Selecting from crystals that contain lutetium by net spin moment per atom

This section searches 9 crystals that contain lutetium for a net spin moment per atom of 0.58 μB, within 0.03 μB. Each candidate is calculated in turn with PBE in FLEUR. These calculations start from structures relaxed with PBEsol. The following table gives the density of states near the Fermi level of each candidate. The values come from earlier calculations.

```json
[
  {"candidate": "LuCo2", "structure": "cubic Laves", "DOS within 0.2 eV of the Fermi level (states/eV per atom)": 1.14},
  {"candidate": "LuMn2", "structure": "cubic Laves", "DOS within 0.2 eV of the Fermi level (states/eV per atom)": 1.32},
  {"candidate": "LuMnRh2", "structure": "Heusler", "DOS within 0.2 eV of the Fermi level (states/eV per atom)": 0.45},
  {"candidate": "EuLuCl6", "structure": "P-6", "DOS within 0.2 eV of the Fermi level (states/eV per atom)": 0.90},
  {"candidate": "LuFe2Pb2", "structure": "I4/mmm", "DOS within 0.2 eV of the Fermi level (states/eV per atom)": 0.69},
  {"candidate": "CaLu2CrO6", "structure": "R-3", "DOS within 0.2 eV of the Fermi level (states/eV per atom)": 0.54},
  {"candidate": "LuFe2", "structure": "cubic Laves", "DOS within 0.2 eV of the Fermi level (states/eV per atom)": 0.86},
  {"candidate": "LuCo3Ag2", "structure": "P6/mmm", "DOS within 0.2 eV of the Fermi level (states/eV per atom)": 0.83},
  {"candidate": "DyLuFe4", "structure": "F-43m", "DOS within 0.2 eV of the Fermi level (states/eV per atom)": 1.91}
]
```

For crystals that contain lutetium, earlier results link density of states near the Fermi level and net spin moment per atom. A higher value of one mostly comes with a lower value of the other. The choice of candidates follows this.

The first candidate is EuLuCl6. Its net spin moment per atom comes out as 0.75 μB. This result is too high. A crystal with a higher density of states near the Fermi level is therefore next. This is LuCo2, with a density of states near the Fermi level of 1.14 states/eV per atom. It gives 0.59 μB. The target of 0.58 μB is reached within the tolerance. This crystal is the answer, found after two runs.